Which of 14 crystals that contain magnesium has a band gap of 2.3 eV, within 0.2 eV? We calculate the band gap for one candidate at a time with G0W0@PBEsol in VASP. The geometries used here come from earlier relaxations with PBEsol. For guidance we use the mean atomic mass, which is known for all candidates:

```
candidate     structure  mean atomic mass (u)
Mg3CdS4           P-43m                    39
MgGeN2             P3m1                    31
BaMg2P2           P-3m1                    50
MgSiN2              R3m                    20
MgO         zinc blende                    20
K2MgH4           I4/mmm                    15
MgTe          NiAs type                    76
Mg2PCl              R3m                    29
BaMg2As2          P-3m1                    67
BaMg2Sb2          P-3m1                    86
MgZn2O3           I-4m2                    34
BaSrMgTeO6        F-43m                    47
MgZnCdO3          P-3m1                    42
MgO            wurtzite                    20
```

Among crystals that contain magnesium, a higher mean atomic mass has mostly gone with a smaller band gap in earlier results. The search uses this to choose candidates.

For BaMg2P2, the first candidate, the calculation gives 1.8 eV. The result falls short of the target. We pick a crystal with a lower mean atomic mass, MgZnCdO3 at 42 u, and obtain 2.3 eV. The search ends with this crystal, which meets the target after two runs.